The aim of this search is the pressure that brings the lattice parameter a of Ta2O5 (C2/c) to 12.7239 Å within 0.0060 Å. All runs use r2SCAN in VASP. Runs are possible only at 0, 2, 4 and 6 GPa, so the answer has to come from these settings.

At 0 GPa I get 12.8448 Å. The value so far was too high. Since pressure usually shortens the lattice parameters, I moved to 2 GPa, on the side this points to, and obtained 12.8036 Å.

Fitting a line to the last two runs puts the target at about 5.9 GPa, so I went to 6 GPa as the nearest setting. It gives 12.7250 Å. That result, 12.7250 Å at 6 GPa, is close enough to 12.7239 Å, and the search ends here after three runs.